Using HSEsol in VASP, we calculate the band gap of 15 crystals of space group R3m that contain selenium one at a time until one reaches 1.6 eV, within 0.1 eV. The geometries were taken from an earlier relaxation with PBE.

The known mean atomic mass of each candidate is shown below.

| candidate | mean atomic mass (u) |
|---|---|
| HgPbTeSe | 154 |
| Hg2TeSe | 152 |
| Hg2Pb3Se2S3 | 128 |
| Zn3Be2Te3Se2 | 75 |
| CdHgTeSe | 130 |
| Cd2TeSe | 108 |
| Zn3Cd4Te6Se | 106 |
| Zn2TeSe | 84 |
| Zr4SeS7 | 56 |
| Zn2SeS | 60 |
| Cd2Pb3Se2S3 | 110 |
| CdPbTeSe | 132 |
| Hf4SeS7 | 85 |
| ZnCd4TeSe4 | 96 |
| Sn4SeS7 | 65 |

Earlier results give a useful pointer here: among crystals of space group R3m that contain selenium, those with a higher mean atomic mass tend, in most cases, to have a smaller band gap. A first calculation on Hg2Pb3Se2S3 yields 0.4 eV. As the value is too low, the next candidate should have a lower mean atomic mass. For Sn4SeS7, with 65 u, the calculation gives 1.7 eV. That crystal meets the target within the tolerance, so the search concludes here, having taken two runs.